Calculations with PBEsol in VASP are used to find at which biaxial strain in the (110) plane the maximum zone-centre phonon frequency without LO shift of PbTiO3 (P4mm) equals 680 cm⁻¹, within 2 cm⁻¹. Calculations are available only at 0, +1, +2 and +3 %.

The calculation at 0 %, the first in the series, gives 653 cm⁻¹.

The search began at the end of the range of settings, where the result came out too low. This leaves settings on one side only. With +2 % the calculation gives 679 cm⁻¹. The target is reached within the tolerance, and the search finishes here.